The task is to find the shear strain between [001] and [110] giving BaSrZrHfO6 (P4/nmm) a mean nearest-neighbour distance of 2.2546 Å, to within 0.0010 Å. Runs are done with SevenNet-0 in SevenNet. Only the settings 0, +1.5, +3 and +4.5 % are available for runs.

At +1.5 %, the first run gives 2.2514 Å.

This is too low, and one run does not show which way to go, so a second run follows at 0 %. It gives 2.2545 Å. This is within tolerance of the target, so the search ends.